## Searching single layers for a target band gap

Among 8 single layers, the search looks for a band gap of 3.184 eV, within 0.100 eV. Each candidate receives its own calculation with PBE+D3 in SIESTA.

The following table gives the mean nearest-neighbour distance of each candidate from earlier calculations.

| candidate | mean nearest-neighbour distance (Å) |
|---|---|
| BiBr3 | 2.9175 |
| InAgI4 | 2.9719 |
| MgCdI4 | 2.9699 |
| MgCdBr4 | 2.7323 |
| AlB3N4 | 1.5090 |
| CaCdCl4 | 2.6933 |
| MgCdCl4 | 2.5685 |
| BP | 1.8781 |

Among single layers, a larger mean nearest-neighbour distance mostly goes with a smaller band gap, according to earlier results. The search uses this to choose candidates. The first candidate is CaCdCl4. Its band gap is 4.260 eV. The result exceeds the target. The search moves to a larger mean nearest-neighbour distance and takes InAgI4 (2.9719 Å), which gives 0.695 eV. By a linear estimate, the target corresponds to a mean nearest-neighbour distance of about 2.7774 Å. Of the candidates left, MgCdBr4 with 2.7323 Å comes closest and returns 3.593 eV. The last two results, joined by a straight line, point to a mean nearest-neighbour distance of about 2.7661 Å. BiBr3 (2.9175 Å) lies nearest and gives 2.951 eV. After four runs, the search stops with no crystal found. The results and the guiding rule give the wanted crystal a mean nearest-neighbour distance between 2.7323 Å and 2.9175 Å, yet none of the untried candidates lies there. BiBr3 comes closest, with 2.951 eV.